Among 11 crystals that contain silicon, one is sought whose minimum direct gap lies within 0.200 eV of 1.406 eV. The minimum direct gap is obtained candidate by candidate from B3LYP calculations in VASP. The geometries were taken from an earlier relaxation with PBEsol. The mean atomic mass of each candidate is already known and is listed below.

```
candidate             mean atomic mass (u)
SiSnC2 (P6_3mc)                      42.70
Si2GeN4 (Pm)                         26.40
SiO2 (C2/c)                          20.03
ZrSiO4 (Cmmm)                        30.55
GeSiC2 (P-4m2)                       31.18
K2SiI5Br (I4mm)                      91.19
SnSiO4 (F-43m)                       35.13
Mg2Si (antifluorite)                 25.56
Si3Sn (Fmm2)                         50.74
LuScSi2O7 (C2)                       35.28
Si3GeO8 (C2)                         23.74
```

Earlier results for crystals that contain silicon show that those with a higher mean atomic mass mostly have a smaller minimum direct gap. This guides the choice of candidate. For SnSiO4, the first candidate, the minimum direct gap comes out at 5.032 eV. The value lies above the target, so Si3Sn, whose mean atomic mass of 50.74 u is higher, is calculated next, giving 1.446 eV. As the value meets the target of 1.406 eV within the tolerance, the search ends with this crystal.